Searching films with (11-20) faces that contain selenium for a given surface energy

Target: a surface energy of 0.175 J/m², within 0.009 J/m². Candidates: 10 films with (11-20) faces that contain selenium. Each is calculated in turn with PET-MAD-S 1.6 in UPET.

Known values of the mean nearest-neighbour distance, from earlier calculations:

| candidate | crystal structure | film | mean nearest-neighbour distance (Å) |
|---|---|---|---|
| Cd5Te2SeS2(11-20) | R3m | 4.3 Å | 2.55 |
| Zn5Se2S3(11-20) | R3m | 5.8 Å | 2.31 |
| Na2Li2TeSe(11-20) | R3m | 9.4 Å | 2.70 |
| Cd5Te2Se2S(11-20) | R3m | 8.9 Å | 2.63 |
| Hg5Te3Se2(11-20) | R3m | 6.9 Å | 2.70 |
| Zn3Te2Se(11-20) | P3m1 | 8.4 Å | 2.51 |
| Hg2SeS(11-20) | P3m1 | 8.7 Å | 2.52 |
| InCuSe2(11-20) | R3m | 6.2 Å | 2.43 |
| MgCdSe2(11-20) | P3m1 | 4.3 Å | 2.53 |
| CdSnTeSe(11-20) | R3m | 6.5 Å | 2.73 |

The choice is guided by earlier results for films with (11-20) faces that contain selenium: where the mean nearest-neighbour distance is larger, the surface energy is mostly lower.

The search starts with InCuSe2(11-20), which gives 0.401 J/m². Above the target. Na2Li2TeSe(11-20) has a larger mean nearest-neighbour distance, 2.70 Å, and gives 0.275 J/m². Too high. Next comes CdSnTeSe(11-20), with a larger mean nearest-neighbour distance of 2.73 Å. Result: 0.177 J/m². This is the crystal that was looked for, so the search ends.